We have 15 crystals of the CdI2 type, and we want the one whose mean nearest-neighbour distance comes to 2.59 Å, give or take 0.02 Å. Each candidate gets its own r2SCAN+rVV10 calculation in VASP. To guide the choice we have the mean atomic mass for all candidates, as listed here.

```
candidate,mean atomic mass (u)
FeCl2,42.2
PdO2,46.1
Ag2F,78.2
GeI2,108.8
NbMo2,94.9
MgCl2,31.7
GeSe2,76.9
PbBr2,122.3
CdI2,122.1
Te2C,89.1
CoBr2,72.9
NiTe2,104.6
CrSe2,70.0
PtRu2,132.4
ZrSe2,83.1
```

Among crystals of the CdI2 type, earlier results show that a higher mean atomic mass mostly comes with a larger mean nearest-neighbour distance. This guides which candidate we try next.

We begin with MgCl2. The calculation gives 2.49 Å. As the result falls short of the target, PdO2, with a higher mean atomic mass of 46.1 u, is calculated next and gives 2.01 Å. PdO2 doesn't follow the rule of thumb, since its result lies further from the target. So there is more to it than the mean atomic mass. As the result falls short of the target, GeI2, with a higher mean atomic mass of 108.8 u, is calculated next and gives 3.00 Å. The linear estimate from the last two results is a mean atomic mass of about 82.8 u. We take ZrSe2 (83.1 u), the closest one left, and get 2.69 Å. Linearly, the last two results point to a mean atomic mass near 74.8 u. The closest candidate still open is CoBr2 at 72.9 u, which gives 2.58 Å. This is the one, so we stop the search here.